**Finding the share of Se replaced by Te that gives CaSe (rock salt) a chosen volume per atom**

This section searches for the share of Se replaced by Te that gives CaSe (rock salt) a volume per atom of 27.1 Å³, within 0.3 Å³, using PBEsol in VASP. Runs are limited to 0, 25, 50, 75 and 100 %, and no other setting can be chosen.

The search begins with a run at 100 %, which gives 31.3 Å³.

The first run used the setting at one end of the available range, and its result was too high. That leaves only the settings on one side, so the workflow moves on to 50 %, which gives 28.4 Å³.

A linear estimate based on the last two runs points to about 28 %. At 25 %, the closest setting available, we obtain 26.9 Å³.

This meets the target within the tolerance, and the search is complete after three runs.

The table below lists every run described above, in the order in which it was made.

| share replaced (%) | volume per atom (Å³) |
|---|---|
| 100 | 31.3 |
| 50 | 28.4 |
| 25 | 26.9 |